Among 10 crystals that contain zinc, we are looking for one whose density is 3.1 g/cm³, to within 0.2 g/cm³. Each candidate is calculated in turn with PBEsol in VASP 6.6.1. For every candidate, the mean atomic mass is known in advance and listed below.

```
candidate    structure  mean atomic mass (u)
Zn2Cu5            C2/m                    64
ZnS             P6_422                    49
La2Zn6Si3Pb      P-6m2                    80
MgZnBi4O12          Pm                    62
RbK3ZnP2           R3m                    47
Zn4HgTe5           R3m                   110
Mg3Zn2CdSe6       P31m                    66
Zn4HgSe2S3          Cm                    72
Mg3ZnSe2S2        P3m1                    45
MgZn3Se4            Cc                    67
```

When choosing among crystals that contain zinc, it helps that a higher mean atomic mass has mostly gone with a higher density in earlier results for such crystals. We let this guide the search.

We begin with Zn2Cu5, which gives 8.9 g/cm³. The result is above the target. We therefore move to a lower mean atomic mass and try Mg3ZnSe2S2 (45 u), which gives 3.2 g/cm³. That makes this crystal the one we wanted, and the search is done.